TiTaC2 (R3m): search over biaxial strain in the (0001) plane for a target Fermi velocity

Task: find the biaxial strain in the (0001) plane at which the Fermi velocity of TiTaC2 (R3m) reached 4.718 ×10⁵ m/s, within 0.007 ×10⁵ m/s. Calculations were run with PBE in VASP. Runs were possible only at -2, -1, 0, +1 and +2 %.

The series began at 0 %, with a result of 4.838 ×10⁵ m/s.

Too high. With only one point the direction was not known, so a second run followed at -1 %, giving 4.860 ×10⁵ m/s.

The change went away from the target. Reversed to +2 %, which gave 4.723 ×10⁵ m/s.

The result lay within the tolerance, so the search stopped there.

The full list of runs, in order of execution, is given below.

```
strain (%)  mean Fermi velocity (×10⁵ m/s)
0                                    4.838
-1                                   4.860
2                                    4.723
```